Selecting from crystals of two elements by minimum optical phonon frequency

Candidates from 8 crystals of two elements are calculated one by one with PBEsol in GPAW 26.7.0 until one has a minimum optical phonon frequency of 136 cm⁻¹ within 6 cm⁻¹.

Previously calculated bulk moduli of the candidates are given in the table below.

\begin{tabular}{lrr}
\hline
candidate & structure & bulk modulus (GPa) \\
\hline
Si3Sn5 & P-43m & 55.31 \\
NaPb & P4/mmm & 28.27 \\
WGe & WC type & 215.19 \\
Sc2Se3 & P-3m1 & 25.19 \\
CoNi & P4/mmm & 238.92 \\
TiPd3 & Cu3Au type & 209.09 \\
Na3Bi & P6\_3/mmc & 18.40 \\
Al3Rh & Cu3Au type & 145.90 \\
\hline
\end{tabular}

For crystals of two elements, earlier results indicate that the minimum optical phonon frequency is mostly higher where the bulk modulus is higher. This guides the choice. First, WGe is calculated, giving 219 cm⁻¹. This is too high, so a crystal with a lower bulk modulus follows: Al3Rh (145.90 GPa), which gives 138 cm⁻¹. This result is within tolerance of the target, so this is the crystal sought.